This section determines the thickness of a film with (11-20) faces required for AlGaAsN (P3m1) to reach a minimum direct gap of 0.32 eV within 0.04 eV. All runs were performed in VASP at the PBEsol level. Of all conceivable settings, runs are possible only at 5.3, 7, 8.8 and 10.6 Å.

Starting at 5.3 Å gave 1.15 eV.

The first run was made at the extreme end of the available settings, and its result was too high. Only settings on one side therefore remain, and 7 Å was taken next. It gave 0.92 eV.

The last step went in the right direction but not far enough, so the next run was made further on, at 8.8 Å. It gave 0.46 eV.

Since the target was approached but not reached, the setting was taken further to 10.6 Å, where 0.34 eV was obtained.

With this result inside the tolerance, the search was concluded after four runs.